Selecting a crystal by band gap from crystals that contain selenium

Among 10 crystals that contain selenium, one with a band gap of 0.660 eV, within 0.040 eV, was sought by calculating candidates in sequence with the unnamed code and HISS+SOC. I took the structures from an earlier relaxation with rVV10. Below, each candidate is listed with its mean atomic mass, which is already known.

\begin{tabular}{lr}
\hline
candidate & mean atomic mass (u) \\
\hline
Ga2Te2Se (R-3m) & 94.7 \\
Ga2TeSe (Pm) & 86.5 \\
Sc2Te2Se (R-3m) & 84.8 \\
GeSe (R-3m) & 75.8 \\
GaSe (R3m) & 74.3 \\
GePbSe2 (R3m) & 109.4 \\
GePb3Se4 (Pm) & 126.3 \\
Ga4TeSe3 (Pm) & 80.4 \\
HfIn2Se3 (P2\_1/m) & 107.5 \\
Ga4Te3Se (Pm) & 92.6 \\
\hline
\end{tabular}

Earlier results for crystals that contain selenium show that those with a higher mean atomic mass mostly have a smaller band gap, and I used this to guide the choice. A first calculation for GePbSe2 gave 0.609 eV. This is too low, so I turned to a crystal with a lower mean atomic mass: HfIn2Se3, whose mean atomic mass is 107.5 u. It gave 0.672 eV. Its value matches the target of 0.660 eV within the tolerance, so this is the crystal I was looking for.